To find a crystal among 9 crystals that contain nitrogen whose maximum zone-centre phonon frequency without LO shift equals 591.10 cm⁻¹ within 20.00 cm⁻¹, we calculated the maximum zone-centre phonon frequency without LO shift candidate by candidate using vdW-DF in SIESTA.

For each candidate, the mean nearest-neighbour distance obtained in earlier calculations is given in the table below.

\begin{tabular}{lrr}
\hline
candidate & structure & mean nearest-neighbour distance (Å) \\
\hline
WN & wurtzite & 2.02 \\
ZrN & rock salt & 2.32 \\
ScN & rock salt & 2.28 \\
TaN & WC type & 2.26 \\
HfN & rock salt & 2.30 \\
GaAlN2 & P-4m2 & 1.94 \\
ZnSiN2 & R3m & 1.81 \\
B2PN & P-6m2 & 1.71 \\
Al2PN & P3m1 & 2.06 \\
\hline
\end{tabular}

Since earlier results for crystals that contain nitrogen show that a lower maximum zone-centre phonon frequency without LO shift is mostly found where the mean nearest-neighbour distance is larger, the search was directed accordingly. The search started with GaAlN2, whose maximum zone-centre phonon frequency without LO shift comes out as 662.00 cm⁻¹. As the value lies above the target, the search continued with Al2PN, which has a larger mean nearest-neighbour distance of 2.06 Å and gives 615.90 cm⁻¹. This is above the target, so we turned to a crystal with a larger mean nearest-neighbour distance, namely TaN (2.26 Å), which gives 521.16 cm⁻¹. With the aim of reaching 591.10 cm⁻¹, the search was guided by a rule that, together with the values computed so far, narrows the mean nearest-neighbour distance of the wanted crystal to between 2.06 Å and 2.26 Å. Since no candidate left untried has a mean nearest-neighbour distance in this window, the search stops at this point. In three runs, the nearest value was 615.90 cm⁻¹, found for Al2PN.